Screening crystals of space group I4mm by Young's modulus

We search 13 crystals of space group I4mm for a Young's modulus of 350.76 GPa, within 10.00 GPa. Candidates are calculated one by one with PET-OMat-S in UPET.

Each candidate's mean nearest-neighbour distance, taken from earlier calculations:

| candidate | mean nearest-neighbour distance (Å) |
|---|---|
| TiAlCu | 2.613 |
| Li4Zr3Ti | 3.004 |
| CaFe2AsP | 2.397 |
| GaFeMo | 2.523 |
| HfTiCu2Ge2 | 2.592 |
| AlNiCu | 2.476 |
| Al4CoNiPt2 | 2.536 |
| HfTi3CrN5 | 2.084 |
| Al6CoCuMo | 2.484 |
| HfW2Si3Ge3 | 2.675 |
| Sr4Sn2BiSbP4 | 2.690 |
| Cs2NiBrCl5 | 2.595 |
| TiTaWC3 | 2.143 |

In crystals of space group I4mm, a larger mean nearest-neighbour distance tends to come with a lower Young's modulus. Earlier results show this, and it steers the next pick.

Al6CoCuMo is tried first. Its Young's modulus is 88.90 GPa.

The result falls short of the target, so a smaller mean nearest-neighbour distance is needed. HfTi3CrN5 has 2.084 Å and gives 349.97 GPa.

This crystal fits. No further candidate is needed.